### Picking one of the films with (11-20) faces by its surface energy

We search 17 films with (11-20) faces for one with a surface energy of 1.075 J/m², give or take 0.080 J/m², running PET-MAD-S 1.6+D3(BJ) in UPET for one candidate at a time. Earlier calculations give the mean nearest-neighbour distance for each candidate, listed in the table below.

```
candidate         crystal structure   film  mean nearest-neighbour distance (Å)
ZnSiN2(11-20)                   R3m  6.1 Å                                1.739
YAlN2(11-20)                   R-3m  8.0 Å                                2.057
GaInN2(11-20)                  P3m1  6.7 Å                                1.938
InAlN2(11-20)                  P3m1  6.6 Å                                1.896
BaMgC2O6(11-20)                R-3m  7.6 Å                                1.491
Al4C3(11-20)                   R-3m  6.7 Å                                1.940
Ag2IBr(11-20)                   R3m  6.7 Å                                2.680
AlGa4P5(11-20)                  R3m  5.8 Å                                2.325
Zn5Te3Se2(11-20)                R3m  8.4 Å                                2.496
Al4SbAs3(11-20)                 R3m  8.3 Å                                2.455
AlInP2(11-20)                   R3m  8.0 Å                                2.380
BeSe(11-20)                wurtzite  3.7 Å                                2.142
GaAlAs2(11-20)                 P3m1  8.0 Å                                2.418
Al2PN(11-20)                   P3m1  5.2 Å                                1.954
AlGa3As3P(11-20)                R3m  4.0 Å                                2.363
InAlSb2(11-20)                  R3m  4.5 Å                                2.663
Hg2TeSe(11-20)                  R3m  6.9 Å                                2.676
```

Within films with (11-20) faces, earlier results show that a larger mean nearest-neighbour distance mostly means a lower surface energy. The search relies on this rule for these crystals only. Starting candidate Zn5Te3Se2(11-20). Result: 0.473 J/m². Too low. We pick YAlN2(11-20) with a smaller mean nearest-neighbour distance of 2.057 Å and obtain 2.444 J/m². Linear estimate: a mean nearest-neighbour distance of about 2.362 Å. Nearest remaining candidate: AlGa3As3P(11-20) (2.363 Å). Result: 0.747 J/m². The linear estimate from the last two results points to a mean nearest-neighbour distance near 2.304 Å. The closest remaining candidate is AlGa4P5(11-20), at 2.325 Å. Result: 1.117 J/m². That matches 1.075 J/m², and the search ends with this crystal after four runs.